Adjustment of the in-plane stress of Nb7MoN8 (Pmm2) by variation of biaxial strain in the (010) plane

This section determines the biaxial strain in the (010) plane required for Nb7MoN8 (Pmm2) to reach an in-plane stress of 9.733 GPa within 1.000 GPa. All runs were performed in UPET 0.3.1 at the PET-OMat-S level. Calculations are available only at -1.6, -0.8, +0.8 and +1.6 %.

Starting at +0.8 % gave 5.011 GPa.

As the result is too low and more stretching needs more tensile stress, the search was moved accordingly. With +1.6 %, 9.805 GPa was obtained.

The required value of 9.733 GPa is reproduced within the tolerance. No further settings were tried.